Which of these 16 crystals of space group P4/mmm that contain ruthenium has a Debye temperature of 334.2 K, within 10.0 K? The Debye temperature is calculated for one candidate at a time with PBEsol in the unnamed code.

For reference, the table below gives the mean nearest-neighbour distance of the candidates, taken from earlier calculations.

| candidate | mean nearest-neighbour distance (Å) |
|---|---|
| Co2RuMo | 2.564 |
| Ru3WSi2 | 2.515 |
| TiAl2Ru3 | 2.595 |
| Sc3AuRu2 | 2.750 |
| Al3Cu2Ru | 2.554 |
| Al5Ni2PtRu2 | 2.522 |
| TaNb2Ru3 | 2.698 |
| TaAl2Ru3 | 2.619 |
| NbRuMo2 | 2.711 |
| Ti2Ru3W | 2.622 |
| Ru2SiGe | 2.560 |
| Ta2Al5Ru | 2.707 |
| Cu2RuMo | 2.555 |
| AlRu2Mo | 2.622 |
| Nb2CoRu | 2.663 |
| AlRu2Si | 2.522 |

Among crystals of space group P4/mmm that contain ruthenium, a larger mean nearest-neighbour distance has mostly gone with a lower Debye temperature in earlier results. That guides the choice here.

The search opens with TaAl2Ru3, whose Debye temperature is 469.6 K.

The result is too high. We move to Sc3AuRu2, whose mean nearest-neighbour distance is larger at 2.750 Å, and get 333.7 K.

This crystal meets the target, and we stop.